Finding the biaxial strain in the (0001) plane at which Zr2Hf2WC5 (R-3m) reaches a target mean nearest-neighbour distance

The question is at which biaxial strain in the (0001) plane the mean nearest-neighbour distance of Zr2Hf2WC5 (R-3m) reaches 2.284 Å, within 0.001 Å. We answer it with PET-OMAD-S calculations in UPET. Only -1, -0.5, 0, +0.5 and +1 % are possible settings for a run here.

We start at 0 % and get 2.272 Å. So far the result is too low. The physics helps here: stretching a crystal usually moves its atoms apart. Following that, we run +1 % and obtain 2.284 Å. This is close enough to 2.284 Å, within the tolerance. The search ends after two runs.